PBEsol calculations in VASP 6.6.1 are used to find the strain along [110] under uniaxial stress at which In2SbAs (P-4m2) has a volume per atom of 31.446 Å³, to within 0.007 Å³. Only the settings -1, -0.5, 0, +0.5 and +1 % are open for runs.

At 0 % the calculation gives 31.408 Å³.

Current value: too low. It is known that stretching a crystal usually gives it more volume. This points to +1 % as the next setting, and it gives 31.481 Å³.

A straight line through the last two runs reaches the target at about +0.52 %. Nearest available setting: +0.5 %, giving 31.441 Å³.

This is within the tolerance, so the search ends.